The band gap of GaIn4P5 (Imm2) should reach 0.60 eV within 0.01 eV. The strain along [001] under uniaxial stress is varied to find the point. Method: PBEsol, program: Quantum ESPRESSO. The available settings are -1.5, 0, +1.5 and +3 %. No others can be run.

The first run is at +3 %. It gives 0.54 eV.

An extreme setting was used for the first run. The value it gave was too low. The search can only move one way from there. +1.5 % came next. It gave 0.60 eV. The target was 0.60 eV. This result is within the tolerance. No further runs are needed.